**Biaxial strain in the (0001) plane needed to reach a target density in KCrSe2 (R-3m)**

For KCrSe2 (R-3m), the question is which biaxial strain in the (0001) plane gives a density of 4.32 g/cm³, within 0.01 g/cm³. Calculations with MACE-MPA-0, run in MACE, are used to answer it. Calculations are available only at the following settings: 0, +0.5, +1 and +1.5 %.

Run one is made at 0 %. It gives 4.34 g/cm³. Because stretching a crystal usually lowers its density, a result that is too high tells us which side to search on. The next run uses +1 % and gives 4.28 g/cm³. A straight line through the last two runs reaches the target at about +0.33 %. The nearest available setting is +0.5 %, which gives 4.31 g/cm³. Since this lies within the tolerance, the search is finished.